## Looking among crystals of space group P4/mmm for one with a given effective hole mass

The search covers 13 crystals of space group P4/mmm, looking for an effective hole mass of 0.457 mₑ within 0.040 mₑ, and each candidate is calculated individually with PBEsol in Quantum ESPRESSO. Here are the values of band gap for the candidates, all from earlier calculations:

```
candidate    band gap (eV)
LaScAl2O6            1.976
SrLi4Se2Cl2          2.863
Hf3SnPb2O9           2.090
Rb2SnPbI6            0.562
SrHfSnPbO6           2.110
SrLi4Se2I2           2.005
Tl2IBr               1.474
SrLi4Se2Br2          2.572
Ti2GePbO6            1.797
ZrPbSeO2             0.901
LaYSc2O6             2.521
NaAgCl2              1.153
AlPb2SbO6            0.991
```

Among crystals of space group P4/mmm, earlier results indicate that a larger band gap usually goes with a larger effective hole mass. That trend is used to guide the search.

1. The first candidate is Tl2IBr, and its effective hole mass comes out at 0.291 mₑ.
2. The result is too low, so a crystal whose band gap is larger comes next. That is Ti2GePbO6 (1.797 eV), which gives 0.418 mₑ.

Since this meets the target value 0.457 mₑ, the search is finished.